Target effective hole mass of ScNbO4 (P-4m2) and the corresponding pressure

The aim is to establish, by PBE calculations in Quantum ESPRESSO, the pressure at which the effective hole mass of ScNbO4 (P-4m2) equals 1.33 mₑ to within 0.01 mₑ. For this study, calculations are possible at 0, 2, 4 and 8 GPa and at no other setting.

We began at 0 GPa, which gives 1.43 mₑ.

Because the first setting was at the edge of the range and its value was too high, the remaining settings all lie in one direction. 2 GPa follows and returns 1.37 mₑ.

Drawing a straight line through the two most recent results puts the target near 3.3 GPa. At 4 GPa, the closest available setting, the result is 1.33 mₑ.

This meets the target of 1.33 mₑ within tolerance. The search is complete after three runs.